## Searching among crystals of space group R3 for a crystal with a chosen formation energy

Among 12 crystals of space group R3, one with a formation energy of -0.71 eV/atom within 0.07 eV/atom is sought. The calculations use PBEsol in VASP 6.6.1, one candidate at a time.

From earlier calculations, volume per atom is already known for each candidate:

| candidate | volume per atom (Å³) |
|---|---|
| NiSiBi2O6 | 11.1 |
| AlInGeSnO6 | 11.6 |
| ScTiBi2O6 | 12.7 |
| MgZn5Se6 | 23.1 |
| Zn2Cd2GeSn3O12 | 11.8 |
| Ru4SiSn3 | 16.0 |
| Sc2Al3In3O12 | 10.7 |
| Ti3InO6 | 11.0 |
| Al2GaInS6 | 18.4 |
| WSn3Pb3O12 | 14.0 |
| Ta5NbN6 | 12.8 |
| Li2TaVS6 | 17.6 |

In earlier results for crystals of space group R3, volume per atom and formation energy mostly rise together: a larger volume per atom goes with a higher formation energy. This guides the choice.

The search begins with Zn2Cd2GeSn3O12, which gives -1.56 eV/atom.

Since the result is too low, Li2TaVS6 is chosen next for its larger volume per atom of 17.6 Å³, and it gives -0.89 eV/atom.

Joining the last two results by a straight line gives a volume per atom of about 19.2 Å³. Al2GaInS6, with 18.4 Å³, is nearest among those left and yields -0.82 eV/atom.

Too low. Next is MgZn5Se6, whose volume per atom of 23.1 Å³ is larger, with a result of -0.75 eV/atom.

That matches -0.71 eV/atom closely enough, so the search stops after four runs.